The question is what share of Ti replaced by Sn brings the density of TiO2 (I4_1/amd) to 4.5 g/cm³, give or take 0.1 g/cm³. It is settled by HSE06 calculations in the unnamed code. The choice is restricted to 0, 25, 50, 75 and 100 %.

Starting at 0 %, the value comes out at 3.9 g/cm³. The first run used the setting at one end of the range, and its value was too low. Only settings on one side remain, so 25 % is next. It gives 4.5 g/cm³. That is within the tolerance, so the search ends here.